The question is which biaxial strain in the (0001) plane brings the density of WMoTe2Se2 (P-6m2) to 8.64 g/cm³, within 0.01 g/cm³. Calculations with PBE+D3(BJ) in VASP answer it. The set of possible settings is limited to -0.5, 0, +0.5 and +1 %.

Run one is at 0 %. It gives 8.77 g/cm³. The value so far is too high. It is known that stretching a crystal usually lowers its density. This points to +0.5 %. The run there gave 8.70 g/cm³. A straight line through the last two results points to roughly +0.93 %. The next run uses +1 %, the nearest setting. It yields 8.63 g/cm³. This is within the tolerance. The search ends.